## Strain along [100] under uniaxial stress and the uniaxial stress of MgCuO2 (P2_1/m)

The strain along [100] under uniaxial stress is varied until the calculated uniaxial stress of MgCuO2 (P2_1/m) comes within 0.300 GPa of -2.754 GPa. All runs use PBEsol in VASP. Results may be obtained at -2, -1, +1 and +2 %, but not at intermediate or other settings.

The first run, at -1 %, gives -1.264 GPa.

At this stage the result was too high. It is known that more stretching needs more tensile stress. Accordingly, the search moved to -2 %, where the calculated value was -2.590 GPa. This result lies within the tolerance, and the search ended.